This search looked for a substitution energy of 3.43 eV, within 0.20 eV, among 12 point defects in crystals that contain oxygen. The substitution energy was computed candidate by candidate with MACE-MPA-0 in MACE.

Each candidate's change in volume per atom, as obtained in earlier calculations, is given in the following table.

| candidate | crystal structure | defect | change in volume (%) |
|---|---|---|---|
| MgZn2O3 | P-3m1 | Ag-doped, +3% biaxial strain in the (0001) plane, cell of 24 atoms | 1.613 |
| Ca3CdO4 | Cmmm | Cl-doped, cell of 32 atoms | 3.676 |
| MgZn3Cd2O6 | P3m1 | Ag-doped, cell of 36 atoms | 1.734 |
| LaYAl2O6 | R32 | Zr-doped, cell of 40 atoms | −0.563 |
| Si3GeO8 | P1 | Ga-doped, cell of 24 atoms | 3.548 |
| Li2Al3AgO6 | C2/m | Ga-doped, cell of 36 atoms | 0.909 |
| ZnSiO3 | R32 | Al-doped, cell of 40 atoms | 0.830 |
| Ba2SrTi3O9 | Amm2 | La-doped, cell of 30 atoms | −1.965 |
| MgRh2O4 | spinel | Zn-doped, cell of 28 atoms | −0.078 |
| HfSi2SnO8 | I-4m2 | Al-doped, cell of 36 atoms | 0.563 |
| MgSeO | R3 | N-doped, cell of 24 atoms | 1.116 |
| GeSn3O8 | Cmmm | Sb-doped, cell of 24 atoms | 1.253 |

The search drew on earlier results for point defects in crystals that contain oxygen, in which a larger change in volume per atom mostly coincided with a higher substitution energy. The first candidate was Al-doped HfSi2SnO8, with a calculated substitution energy of 1.31 eV. The result lay below the target. The next candidate, Ag-doped MgZn2O3, had a larger change in volume per atom (1.613 %) and gave 5.87 eV. A straight line through the two latest results set the target near a change in volume per atom of 1.051 %, so N-doped MgSeO, at 1.116 %, was calculated next. It gave 3.28 eV. This was the crystal sought, and the search for 3.43 eV ended after three runs.